## Crystals of the WC type screened for a prescribed density

A density of 13.25 g/cm³, within 0.30 g/cm³, is the target of this search among 11 crystals of the WC type. For each candidate, the density is obtained from a separate PBE calculation in VASP. For all candidates, the mean atomic mass is available in advance, as listed below.

```
candidate  mean atomic mass (u)
LuZr                        133
LiMg                         16
MoC                          54
TaC                          96
NiAg                         83
CdAu                        155
WP                          107
TiAg                         78
ZrCu                         77
TiV                          49
NbP                          62
```

For crystals of the WC type, it is known from earlier results that a higher mean atomic mass is mostly accompanied by a higher density. This trend is used to select the next candidate.

For NiAg, the first candidate, the calculated density is 9.61 g/cm³.

A higher mean atomic mass is sought in the next candidate because the last result lies below the target. This leads to LuZr, with 133 u, which gives 8.55 g/cm³.

The result for LuZr moved away from the target, contrary to the rule of thumb, which shows that the mean atomic mass is not the only factor. The search is continued. A higher mean atomic mass is sought in the next candidate because the last result lies below the target. This leads to CdAu, with 155 u, which gives 13.06 g/cm³.

With this result inside the tolerance, the crystal is identified as the one sought, after three runs.